ZnBeSe2 (R3m): the biaxial strain in the (0001) plane at which a target elastic constant C11 is reached

This page records a search for the biaxial strain in the (0001) plane that gives ZnBeSe2 (R3m) an elastic constant C11 of 115 GPa, within 1 GPa. All runs were made with PBEsol in Quantum ESPRESSO. The runs are restricted to 0, +0.5, +1 and +1.5 %.

A starting run at 0 % yields 124 GPa. Too high a value was returned by the first run, made at an extreme setting. This left settings on a single side, of which +0.5 % was taken next. It gave 121 GPa. About +1.50 % is obtained as a linear estimate from the last two runs. +1.5 % is the nearest setting available, and 115 GPa is found there. The target of 115 GPa is reached within the tolerance. No further settings were tried.